Pressure required for a given volume per atom of TiC (rock salt)

The task is to determine the pressure at which the volume per atom of TiC (rock salt) reaches 9.76 Å³, within 0.02 Å³. This is addressed by calculations with PBEsol in VASP 6.6.1. Calculations are available only at the following settings: 0, 4, 8 and 12 GPa.

The search begins at 0 GPa, which gives 9.90 Å³. At this stage the result is too high. It is known that pressure lowers the volume per atom. The search therefore moves to 4 GPa, where the value is 9.76 Å³. This is within the tolerance of the target, and the search ends.